Screening crystals that contain indium for a target formation energy

Task: find which of 12 crystals that contain indium has a formation energy of -2.0021 eV/atom, within 0.0800 eV/atom. Formation energy is calculated one candidate at a time with PBEsol in ABINIT. Each candidate's mean atomic mass is known in advance:

```
candidate           mean atomic mass (u)
GaIn3SbP3 (Pmm2)                    78.6
Li4VInO6 (Cm)                       24.1
ScAl2InN4 (Pm)                      33.7
Sc6In2O (Fm-3m)                     57.3
InH3O3 (P6_3/m)                     23.7
Ga5InSb6 (R3)                       99.5
GaIn4BN6 (P3)                       52.0
AlGaInSb3 (Cm)                      96.1
AlGaInSb3 (P3m1)                    96.1
ScGaIn2O6 (R3)                      44.0
InBP2 (P3m1)                        46.9
AlGaIn2Sb4 (P-4m2)                 101.7
```

Among crystals that contain indium, a higher mean atomic mass has mostly gone with a higher formation energy in earlier results. The search uses this to choose candidates.

First run: Sc6In2O, giving -1.0097 eV/atom. To bring the value down, Li4VInO6 (mean atomic mass 24.1 u, so lower) is tried: -2.0858 eV/atom. To raise the value, ScAl2InN4 (mean atomic mass 33.7 u, so higher) is tried: -1.1494 eV/atom. Search closed without a match after three runs. The results so far and the search rule indicate that the wanted crystal should have a mean atomic mass between 24.1 u and 33.7 u. None of the untried candidates falls in that interval. Closest result: Li4VInO6, at -2.0858 eV/atom.